Which of 12 crystals that contain titanium has a formation energy of -1.4090 eV/atom, within 0.1000 eV/atom? The formation energy is calculated for one candidate at a time with PBEsol in VASP 6.6.1.

The mean atomic mass of each candidate is already known and is listed below.

```
candidate             mean atomic mass (u)
TiO (rock salt)                       31.9
RbTiPBr2 (P-6m2)                      64.8
Ti2Mo2CN (Cmmm)                       52.3
TiNiWMoGe8 (Pm)                       80.6
Ba2CaTi4PbO12 (I4mm)                  45.3
Ti2Ta2CN (P3m1)                       80.6
TiMnZnPb (Pmm2)                       93.8
TiAl3N4 (Pm-3m)                       23.1
TiCrAgS4 (P2/m)                       48.0
HfTiN (Pmn2_1)                        80.1
Ti3Mn (Cu3Au type)                    49.6
Ti2SiGe (Pmmm)                        49.1
```

Earlier results for crystals that contain titanium show a tendency for the formation energy to be higher when the mean atomic mass is higher. This is used to guide the selection.

The search begins with TiMnZnPb. Its formation energy is 0.1852 eV/atom.

This is too high, so a crystal with a lower mean atomic mass comes next: Ti2Mo2CN, whose mean atomic mass is 52.3 u. It gives -0.7701 eV/atom.

From the last two results, a linear estimate suggests a mean atomic mass of about 24.5 u. We therefore calculate TiAl3N4, whose mean atomic mass of 23.1 u is the closest left, and obtain -1.3985 eV/atom.

This crystal matches the target of -1.4090 eV/atom within the tolerance and is the one that was looked for.